For Ti3MoSi4 (Pm), we search for the strain along [010] under uniaxial stress that gives a density of states near the Fermi level of 0.66 states/eV per atom within 0.01 states/eV per atom, calculating each setting with PBE in VASP. Keep in mind that calculations are available only at 0, +1, +2 and +3 %, so the answer has to be one of these settings.

A first run at +3 % gives 0.70 states/eV per atom. Result of the first run, at an extreme setting: too high. Settings on one side are therefore excluded, and +1 % is run next. It gives 0.63 states/eV per atom. Drawing a straight line through the last two results, we expect the target at about +1.9 %. The nearest setting we can use is +2 %, and it gives 0.66 states/eV per atom. That is within the tolerance, which ends the search after three runs.